## Finding the pressure that gives ZrHfO4 (P-4m2) the wanted maximum zone-centre phonon frequency without LO shift

So, for ZrHfO4 (P-4m2), we're looking for the pressure where the maximum zone-centre phonon frequency without LO shift comes out at 693 cm⁻¹, within 3 cm⁻¹. Each run is a PET-OMAD-S calculation in UPET. Our options for the calculation are 0, 3, 6, 9 and 12 GPa. Any answer has to be one of these.

First we try 0 GPa, which gives 638 cm⁻¹. Because the first run used an extreme setting and undershot, every remaining candidate lies on the same side. Next up is 3 GPa, and it comes out at 653 cm⁻¹. If the change were linear, the target would be at about 11.0 GPa. Nearest to that is 12 GPa, and the run there gives 694 cm⁻¹. Here the result is inside the tolerance, and the search is done after three runs.